For CuBSe2 (I-42d), the aim is to find the pressure at which the minimum direct gap comes to 1.655 eV, within 0.010 eV, using MS-PBEl calculations in VASP. All calculations start from structures relaxed earlier with HSE06. Within this work, runs are possible at 0, 3, 6 and 12 GPa and at no other settings.

First, 12 GPa is tried, giving 1.386 eV. Because the opening run already used the outermost setting and came out too low, the search could move in one direction only. The next run used 6 GPa, with the result 1.512 eV. From a straight line through the last two points, about −0.8 GPa should reach the target. Running at the nearest setting, 0 GPa, gives 1.649 eV. Since this result is close enough to the target of 1.655 eV, the search ends.